Aim: among 10 films that contain yttrium, find one with an ionisation energy of 3.697 eV, within 0.100 eV. Candidates are calculated one by one with PBE in CP2K 2026.2. The structures were relaxed beforehand with PBEsol, a different method.

The table lists the band gap of each candidate, as known from earlier calculations.

```json
[
  {"candidate": "YScInN3(110)", "crystal structure": "I4mm", "film": "9.4 Å", "band gap (eV)": 0.894},
  {"candidate": "YTaO4(100)", "crystal structure": "P2_1", "film": "10.2 Å", "band gap (eV)": 3.028},
  {"candidate": "YAl2N3(110)", "crystal structure": "Cmc2_1", "film": "5.0 Å", "band gap (eV)": 1.780},
  {"candidate": "Y2ScGaN4(11-20)", "crystal structure": "R3m", "film": "8.2 Å", "band gap (eV)": 0.667},
  {"candidate": "LiYO2(010)", "crystal structure": "P2_1/c", "film": "12.2 Å", "band gap (eV)": 3.073},
  {"candidate": "YAlO3(11-20)", "crystal structure": "R-3c", "film": "5.3 Å", "band gap (eV)": 4.090},
  {"candidate": "KY2AgO4(010)", "crystal structure": "C2/m", "film": "5.1 Å", "band gap (eV)": 1.214},
  {"candidate": "YSc2In2N5(010)", "crystal structure": "Immm", "film": "7.0 Å", "band gap (eV)": 0.814},
  {"candidate": "La3YO6(11-20)", "crystal structure": "P3m1", "film": "5.8 Å", "band gap (eV)": 2.503},
  {"candidate": "LaYV2O8(100)", "crystal structure": "I-4m2", "film": "3.6 Å", "band gap (eV)": 3.313}
]
```

The choice is guided by earlier results for films that contain yttrium: a larger band gap has mostly come with a higher ionisation energy. Y2ScGaN4(11-20) comes first. Its ionisation energy is 3.111 eV. To go up, the next choice is KY2AgO4(010), whose band gap of 1.214 eV is larger. It gives 3.235 eV. Linear estimate: a band gap of about 3.252 eV. Nearest remaining candidate LaYV2O8(100) (3.313 eV), result 6.846 eV. A straight line through the two latest results reaches the target at a band gap of about 1.483 eV. Next is YAl2N3(110), the closest left at 1.780 eV, giving 3.399 eV. The result is too low. Next comes La3YO6(11-20), whose band gap is larger (2.503 eV). It gives 3.655 eV. The result meets the target of 3.697 eV, which ends the search with this crystal.